Out of 9 crystals of space group R3m, one with a Grüneisen parameter of 0.586 is sought, within 0.020. Each candidate is calculated in turn with PBEsol in Quantum ESPRESSO 7.5. Previous calculations provide the shear modulus for all candidates:

| candidate | shear modulus (GPa) |
|---|---|
| ZnCdTeSe | 18 |
| InAlN2 | 75 |
| CdGeN2 | 46 |
| MgCdTe2 | 13 |
| GaBAs2 | 65 |
| AlInP2 | 38 |
| MgCdS2 | 18 |
| GeTe | 33 |
| MgCdSe2 | 15 |

Previous results for crystals of space group R3m suggest a link: a higher shear modulus mostly comes with a larger Grüneisen parameter. The choice of candidates follows this. The search starts with GaBAs2, which gives 0.864. That is too high, so the next candidate has a lower shear modulus: AlInP2, with 38 GPa. It gives 0.577. This is the crystal the search was aiming for.